**Choosing the share of Al replaced by Ga that gives AlCdBiTe (R3m) its target lattice parameter b**

Find the share of Al replaced by Ga that brings the lattice parameter b of AlCdBiTe (R3m) to 4.509 Å within 0.001 Å. Calculations use HISS in the unnamed code. Restrict the search to 0, 33.3, 66.7 and 100 %, since these are the only settings at which runs can be carried out.

Run 1 at 66.7 %: 4.512 Å. Too high, but the direction cannot be judged from one point. A second run at 0 % gives 4.519 Å.

A straight line through the two latest results meets the target near 95 %, so the next run is at 100 %: 4.509 Å. This falls within the tolerance, which ends the search.